Which of 13 crystals of two elements reaches a density of states near the Fermi level of 0.292 states/eV per atom, within 0.010 states/eV per atom? We answer by computing candidates in turn with PBE+D3(BJ) in Quantum ESPRESSO. Structural relaxation preceded these calculations and used PBE. The table below lists the known mean atomic mass of each candidate.

| candidate | structure | mean atomic mass (u) |
|---|---|---|
| CuS | P4_2/mmc | 47.8 |
| CuAu5 | R32 | 174.7 |
| GePb | zinc blende | 139.9 |
| Al2In | I4/mmm | 56.3 |
| InAu | Cmmm | 155.9 |
| InAs | rock salt | 94.9 |
| CaGe2 | Cmmm | 61.8 |
| InAs | Pmmn | 94.9 |
| In3Ag7 | C2 | 110.0 |
| CuO | P4_2/mmc | 39.8 |
| LiHg | WC type | 103.8 |
| Au5Sb | R32 | 184.4 |
| ZnAu4 | R-3m | 170.7 |

Among crystals of two elements, those with a higher mean atomic mass mostly have a lower density of states near the Fermi level, according to earlier results. The search uses this trend. Our first candidate, InAs (rock salt), yields 0.604 states/eV per atom. The result is too high. We therefore pick a crystal with a higher mean atomic mass: Au5Sb, at 184.4 u. It gives 0.289 states/eV per atom. This lies within the tolerance, so this crystal is the one looked for.